Among 14 crystals of three elements, which one reaches an effective hole mass of 0.743 mₑ, within 0.060 mₑ? We calculate the effective hole mass with PBE+D3(BJ) in SIESTA, candidate by candidate. The crystal structures were relaxed beforehand with PBE. Previous calculations already give one property for each candidate. That property is the minimum direct gap. The table shows it.

```json
[
  {"candidate": "SiSnC2", "structure": "P3m1", "minimum direct gap (eV)": 2.163},
  {"candidate": "Ga7As6P", "structure": "R3m", "minimum direct gap (eV)": 0.415},
  {"candidate": "InAlN2", "structure": "Pmn2_1", "minimum direct gap (eV)": 1.067},
  {"candidate": "MgZnSe2", "structure": "P6_3mc", "minimum direct gap (eV)": 1.744},
  {"candidate": "Zn2As2O7", "structure": "C2/m", "minimum direct gap (eV)": 2.116},
  {"candidate": "SnSiO4", "structure": "Pmmm", "minimum direct gap (eV)": 1.254},
  {"candidate": "SnSiO4", "structure": "I4_1md", "minimum direct gap (eV)": 1.925},
  {"candidate": "Sr4Sb2O", "structure": "I4/mmm", "minimum direct gap (eV)": 1.276},
  {"candidate": "SiGe5N8", "structure": "R-3m", "minimum direct gap (eV)": 2.069},
  {"candidate": "Si2GeN4", "structure": "Pm", "minimum direct gap (eV)": 3.518},
  {"candidate": "MgZn6Se7", "structure": "R3m", "minimum direct gap (eV)": 1.422},
  {"candidate": "Si4SnC5", "structure": "Imm2", "minimum direct gap (eV)": 0.984},
  {"candidate": "Zn5SeS4", "structure": "R3m", "minimum direct gap (eV)": 1.723},
  {"candidate": "Sb4Te5Se", "structure": "Cm", "minimum direct gap (eV)": 0.313}
]
```

Earlier results for crystals of three elements show a trend. Those with a larger minimum direct gap mostly have a larger effective hole mass. We use this to guide the choice. The first candidate is Si2GeN4. Its effective hole mass comes out as 1.162 mₑ. The last result is too high. So the next candidate has a smaller minimum direct gap: Zn2As2O7, at 2.116 eV. It gives 1.775 mₑ. The result for Zn2As2O7 moved away from the target, against the rule of thumb. So the minimum direct gap is not all that counts. The search continues. We are above the target. We pick a crystal with a smaller minimum direct gap. That is Ga7As6P, with 0.415 eV, and it gives 0.071 mₑ. Drawing a straight line through the last two results gives about 1.086 eV for the minimum direct gap. Of those left, InAlN2 (1.067 eV) is nearest: 0.416 mₑ. Linear estimate from the last two results: minimum direct gap about 1.685 eV. Closest remaining candidate Zn5SeS4 (1.723 eV) gives 0.418 mₑ. The result is too low. SiGe5N8 has a larger minimum direct gap, namely 2.069 eV. It comes out at 0.778 mₑ. This crystal is the one sought. The search took six runs.